## Looking through crystals that contain phosphorus for a given band gap

Among 11 crystals that contain phosphorus, one is sought whose band gap is 1.951 eV within 0.070 eV. Calculations with G0W0@PBE in VASP 6.6.1 are run on one candidate after another. The crystal structures were relaxed beforehand with PBEsol. The candidates and their known mean atomic mass are as follows.

```
candidate         mean atomic mass (u)
AlBPN (P3m1)                        21
AlB3P4 (P-43m)                      23
Al2InAs2P (P3m1)                    58
Al2AsP (Pmc2_1)                     40
Al3GaAs2P2 (Pm)                     45
AlBP2 (R3m)                         25
Al2GaP3 (Cc)                        36
LiPF6 (R-3)                         19
Ga2In2As3P (Pm)                     78
LaAlAsP (P3m1)                      68
Ga3InP4 (P3m1)                      56
```

For crystals that contain phosphorus, the mean atomic mass and the band gap have mostly moved in opposite directions in earlier results. So we pick candidates with that in mind.

For Al2InAs2P (P3m1), the first candidate, the calculation gives 1.442 eV.

The result is too low. We move to Ga3InP4, whose mean atomic mass is lower at 56 u, and get 1.663 eV.

That is too low, so next is a crystal with a lower mean atomic mass. This is Al3GaAs2P2, at 45 u, and it gives 2.043 eV.

The window for the mean atomic mass is 45 u to 56 u, based on the results so far and the rule guiding the search. Checked against the untried candidates, it comes up empty. The nearest value we found was 2.043 eV, for Al3GaAs2P2. The search ends without a match.